## Tuning the minimum optical phonon frequency of SrTiO3 (cubic perovskite): a search over pressure

To find the pressure giving SrTiO3 (cubic perovskite) a minimum optical phonon frequency of 137 cm⁻¹ (tolerance 5 cm⁻¹), a series of r2SCAN calculations was carried out in VASP 6.6.1. Results can only be obtained for 0, 4, 8, 12 and 16 GPa.

Starting at 0 GPa, the result is 70 cm⁻¹. With the first result too low at an end of the range, only one side of the settings was left to try. Setting 8 GPa came next and yielded 135 cm⁻¹. The result is within the tolerance, and no further runs are needed.